I searched 12 films with (100) faces that contain selenium for one with an ionisation energy of 5.091 eV, allowing 0.060 eV either way. The ionisation energy of each candidate came from a separate PBEsol calculation in GPAW.

We already have the band gap of each candidate from previous calculations. They are:

```
candidate	crystal structure	film	band gap (eV)
Cd2Hg3Te4Se(100)	Imm2	6.8 Å	1.004
BaSeO3(100)	P2_1/m	8.9 Å	3.952
Pb6TeSe2S3(100)	C2/m	19.2 Å	0.148
NaInTeSe(100)	C2/m	4.0 Å	2.124
Zn5SeS4(100)	Imm2	3.8 Å	2.747
TeSe5(100)	C2	15.8 Å	0.348
SnPb3Te2Se2(100)	C2/m	21.6 Å	0.181
ZnTl2GeSe4(100)	I-42m	4.0 Å	0.837
GePbSeS(100)	Pmn2_1	6.1 Å	0.429
Cu2GeSe2S(100)	Cmc2_1	5.8 Å	0.653
Cd5SeS4(100)	Imm2	8.3 Å	1.577
LiGaSeS(100)	Pmn2_1	9.7 Å	1.959
```

For films with (100) faces that contain selenium, earlier results suggest a trend: the band gap and the ionisation energy tend to rise together, so those with a larger band gap mostly have a higher ionisation energy. This guides which one to pick.

For the first run I took ZnTl2GeSe4(100), and the result is 5.315 eV. The value is too high. Going to a smaller band gap leads to GePbSeS(100) at 0.429 eV, which gives 4.481 eV. From a linear estimate based on the last two results, a band gap of about 0.727 eV is needed. Among the remaining crystals Cu2GeSe2S(100), at 0.653 eV, is nearest to that. It gives 5.105 eV. That is close enough to 5.091 eV, so the search stops with this crystal.